Screening crystals of two elements for a target minimum direct gap

Goal: find which of 12 crystals of two elements has a minimum direct gap of 10.93 eV, within 0.30 eV. The minimum direct gap is calculated for one candidate at a time with HISS in the unnamed plane-wave code. Candidates with their known mean atomic mass:

```json
[
  {"candidate": "Cu3N (ReO3 type)", "mean atomic mass (u)": 51},
  {"candidate": "BeO (wurtzite)", "mean atomic mass (u)": 13},
  {"candidate": "Mg2Si (antifluorite)", "mean atomic mass (u)": 26},
  {"candidate": "ZnS (wurtzite)", "mean atomic mass (u)": 49},
  {"candidate": "Al2Ru (Fddd)", "mean atomic mass (u)": 52},
  {"candidate": "SiC (P3m1)", "mean atomic mass (u)": 20},
  {"candidate": "GeS2 (I-42d)", "mean atomic mass (u)": 46},
  {"candidate": "BaO (P6_3/mmc)", "mean atomic mass (u)": 77},
  {"candidate": "ZnS (P6_3mc)", "mean atomic mass (u)": 49},
  {"candidate": "BeSe (NiAs type)", "mean atomic mass (u)": 44},
  {"candidate": "MgO2 (Pa-3)", "mean atomic mass (u)": 19},
  {"candidate": "Al2O3 (R-3c)", "mean atomic mass (u)": 20}
]
```

In crystals of two elements, mean atomic mass is a useful guide, since earlier results mostly pair a higher mean atomic mass with a smaller minimum direct gap.

ZnS (P6_3mc) is calculated first and gives 3.94 eV. Since the value is too low, BeO is tried next for its lower mean atomic mass of 13 u. It gives 11.00 eV. Close enough to 10.93 eV, so this crystal is the one looked for.